**Biaxial strain in the (001) plane and the minimum direct gap of In2Cd3GeO8 (Cm)**

The target was a minimum direct gap of 0.454 eV, within 0.005 eV, for In2Cd3GeO8 (Cm), to be reached by choosing the biaxial strain in the (001) plane. The calculations were done with revPBE+D3(BJ) in VASP. Relaxed structures were taken from prior PBE calculations. Runs were possible only at 0, +0.75, +1.5 and +2.25 %.

A first run was made at +1.5 %, giving 0.499 eV. The value exceeded the target, and one run alone gave no direction. A run at +2.25 % followed and gave 0.454 eV. This met the target within the tolerance. In all, two runs were made.